ZrHfSe4 (single layer): setting the minimum direct gap by strain along the line at right angles to a shortest lattice vector under uniaxial stress

Target: a minimum direct gap of 0.374 eV ± 0.002 eV for ZrHfSe4 (single layer), by adjusting the strain along the line at right angles to a shortest lattice vector under uniaxial stress. Calculations: PBEsol, VASP. Only the settings -1.2, 0, +1.2 and +2.4 % are available for runs.

We start at 0 % and obtain 0.350 eV.

That is too low, and one run does not show which way to go, so a second run is made at +2.4 %. It gives 0.375 eV. With this result inside the tolerance, the search is complete.